Calculations with the unnamed code at the PBEsol level were used to find the pressure for which the phonon-limited resistivity at 300 K of ZrAg (P4/nmm) lies within 0.10 μΩ cm of 12.45 μΩ cm. Only a fixed set of settings could be run, namely 0, 3, 6, 9 and 12 GPa.

At 0 GPa, the first calculation yielded 14.72 μΩ cm. At the extreme setting used first, the result came out too high. This left settings on one side only, and the following run, at 3 GPa, gave 13.77 μΩ cm. The last two runs, joined by a straight line, point to about 7.2 GPa. I therefore calculated at 6 GPa and obtained 13.03 μΩ cm. A straight line through the last two runs reaches the target at about 8.4 GPa. The nearest available setting is 9 GPa, and it gave 12.43 μΩ cm. The result meets the target of 12.45 μΩ cm within the tolerance, which ended the search after four runs.